Calculations with PBEsol in GPAW 26.7.0 are run on 9 crystals that contain barium in turn. The aim is an elastic constant C13 of 22.29 GPa. The tolerance is 2.00 GPa.

The following table lists the formation energy of each candidate. These values come from earlier calculations.

```
candidate  structure  formation energy (eV/atom)
Ba3Si2      P4_32_12                       -0.41
BaPdO2        P4/mmm                       -1.58
BaGaGeH         P3m1                       -0.54
Ba3SeO2        P-3m1                       -2.28
BaSrTiO4        I4mm                       -3.08
BaCdC2O6        R-3m                       -1.83
BaTe2S       P-42_1m                       -0.85
BaZr2PbO6     P4/mmm                       -2.94
BaSrHf2O6     P4/mmm                       -3.39
```

Among crystals that contain barium, a higher formation energy mostly goes with a lower elastic constant C13. The search uses this to choose the next candidate.

The first candidate is BaGaGeH. Its elastic constant C13 comes out as 26.28 GPa.

Since the value is too high, the next crystal needs a higher formation energy. Ba3Si2 has a formation energy of -0.41 eV/atom. Its calculated value is 24.18 GPa.

The target of 22.29 GPa is met by this crystal. The search stops after two runs.